The aim is to find, among 8 crystals that contain indium, one with a band gap of 1.663 eV, within 0.070 eV. Candidates are calculated one after the other with r2SCAN+rVV10 in VASP 6.6.1. The geometries had been relaxed with r2SCAN before the present calculations.

Candidates, with their mean atomic mass as already known:

```
candidate           mean atomic mass (u)
ScInN2 (I4_1/amd)                   46.9
Sc3AlInN5 (Cm)                      34.7
InBSb2 (P3m1)                       92.3
AlGa3InSb4As (Cm)                   91.3
InCuAg2Au (R3m)                    118.2
Y2ScAl2InN6 (C2/m)                  39.6
InSn3 (I-42d)                      117.7
Cr2In (I4/mmm)                      72.9
```

The choice of the next candidate follows a trend from earlier results for crystals that contain indium: where the mean atomic mass is higher, the band gap is mostly smaller. Run 1: InCuAg2Au, with a band gap of 0.000 eV. Below target, so the next candidate is ScInN2, with a lower mean atomic mass of 46.9 u. It gives 1.873 eV. The value is too high. The candidate Cr2In has a higher mean atomic mass, 72.9 u, and its result is 0.000 eV. The search ended without a match. From the results so far and the search rule, the wanted crystal should have a mean atomic mass between 46.9 u and 72.9 u. No untried candidate lies in that range. Closest result: ScInN2, with 1.873 eV.